Calculations with PBE in Quantum ESPRESSO were used to find the thickness of a film with (11-20) faces at which the band gap of Zn2CdHgS4 (P3m1) came to 1.44 eV, to within 0.03 eV. Runs were available for 4, 6, 8 and 10 Å, and only for these.

At 8 Å, the starting point, the result was 1.65 eV. The first value exceeded the target, and a second run at 4 Å was needed to find the direction. It gave 2.15 eV. Going the other way, the next run at 10 Å gave 1.46 eV. This lay close enough to 1.44 eV, and the search was ended after three runs.